**Picking one of the crystals that contain tellurium by its band gap**

The task was to find a crystal with a band gap of 0.735 eV, within 0.010 eV, among 9 crystals that contain tellurium. Calculations used r2SCANh in VASP, one crystal after another. We did not relax the structures here. That had been done earlier with PBE+D3(BJ).

For each candidate, the mean atomic mass was known in advance. The table gives it.

| candidate | structure | mean atomic mass (u) |
|---|---|---|
| HfSiTe4 | Cmc2_1 | 119 |
| Al2TeSe | R3m | 65 |
| Hf2SiGeTe8 | Cm | 123 |
| Mo4Te2Se3S3 | P3m1 | 81 |
| MoTeSe | P-6m2 | 101 |
| MoTeSe | P3m1 | 101 |
| In2TeSe | R3m | 109 |
| GaInTe2 | P-6m2 | 110 |
| HfGeTe4 | Cmc2_1 | 127 |

The choice followed earlier results for crystals that contain tellurium. In these, the band gap was mostly smaller where the mean atomic mass was higher.

1. We started with Mo4Te2Se3S3. It gave 0.786 eV.
2. That was too high. So a crystal with a higher mean atomic mass came next: MoTeSe (P-6m2), with 101 u. It gave 1.077 eV.
3. MoTeSe (P-6m2) moved the result away from the target, contrary to the rule. Other things besides mean atomic mass mattered. The search went on. To lower the result, Hf2SiGeTe8, with a higher mean atomic mass of 123 u, is calculated next: 0.736 eV.

That result lay within the tolerance. This was the crystal looked for, found after three runs.